Here the question is which crystal among 12 crystals that contain zirconium reaches a minimum direct gap of 2.43 eV, within 0.10 eV. We calculate the minimum direct gap candidate by candidate with PBEsol in GPAW 26.7.0. The table below lists the volume per atom of every candidate, taken from earlier calculations.

```
candidate    structure  volume per atom (Å³)
ZrCdO3             R3c                 12.77
ZrTiPb2O6         Pmm2                 13.54
ZrZnCu2Se3S         P1                 21.69
Ba2Zr6BCl17       I4/m                 24.83
ZrHfTiSiO8         I-4                 10.17
ZrTiO4          Pmc2_1                 18.41
Mg2ZrTiO6           R3                 10.80
ZrSnO4            Cmmm                 12.43
ZrHfS4           P-4m2                 19.86
ZrHfSn2O6       P4/mmm                 13.95
Na2ZrMoO6           R3                 12.06
Zr3HfSe8            Pm                 22.51
```

For crystals that contain zirconium, earlier results suggest that a larger volume per atom mostly goes with a smaller minimum direct gap. This trend helps us decide which candidate to try next.

The first candidate is Na2ZrMoO6, and the calculation gives 2.09 eV. Because the value is below the target, we look for a smaller volume per atom and take ZrHfTiSiO8 (10.17 Å³). Its result is 3.45 eV. From the last two results, a linear estimate gives a volume per atom of roughly 11.59 Å³. Among the candidates left, Mg2ZrTiO6 is nearest with 10.80 Å³. The result is 3.29 eV. The results collected so far, read together with the rule behind the search, place the volume per atom of the wanted crystal between 10.80 Å³ and 12.06 Å³. Since no candidate that remains untried has a volume per atom in that interval, the search stops here. The nearest value came from Na2ZrMoO6, which gave 2.09 eV.